# ZrRuSi (P-62m): finding the share of Si replaced by V that gives the wanted lattice parameter a

Question: at which share of Si replaced by V does the lattice parameter a of ZrRuSi (P-62m) reach 6.5615 Å, within 0.0100 Å? Calculations with PBE in the unnamed plane-wave code are used to find out. Runs can be done only at 0, 33.3, 66.7 and 100 %.

The first setting tried is 100 %, which gives 6.4311 Å. First run used the outermost setting, and the value was too low. That leaves settings on one side only. Next: 33.3 %, which gives 6.6213 Å. Straight-line estimate: 54 %. The run at 66.7 %, nearest to it, yields 6.5662 Å. Target reached, and the search ends after three runs.